The task is to find the share of Zr replaced by Hf at which the maximum atomic spin moment of ZrMn2 (P6_3/mmc) reaches 1.034 μB, within 0.002 μB. PBE calculations in VASP 6.6.1 provide the answer. We relax all structures with PBEsol before these calculations. The setup permits calculations at 0, 25, 50, 75 and 100 % and at no other settings.

We start at 0 % and obtain 1.042 μB. The search opens at the extreme end of the range, and the result there is too high. That leaves settings on one side only. We run 50 % next and obtain 0.976 μB. The results at 0 % and 50 % fall on either side of the target, so we run 25 % in between and obtain 1.030 μB. No setting meets the tolerance. The target of 1.034 μB lies between the results for the neighbouring settings 0 % and 25 %, but neither result comes close enough. The nearer one is 25 %, with 1.030 μB, and a straight line between the two results reaches the target at about 17 %.

The table below gives the full sequence of runs, in the order in which we made them.

```
share replaced (%)  max. spin moment of an atom (μB)
0                                              1.042
50                                             0.976
25                                             1.030
```